Here we're looking for the share of Al replaced by Ga that gives InAlN2 (R-3m) a density of 6.958 g/cm³, within 0.060 g/cm³. The calculations are done with PET-OMat-S in UPET. The runs are limited to 0, 33.3, 66.7 and 100 %, with nothing in between.

Our first run is at 100 %, and it comes out at 7.729 g/cm³. Here the first run already used the outermost setting and landed too high. With only one side left to try, we take 33.3 %, and the result is 6.981 g/cm³. This result meets the target within the tolerance, and with two runs made, we're finished.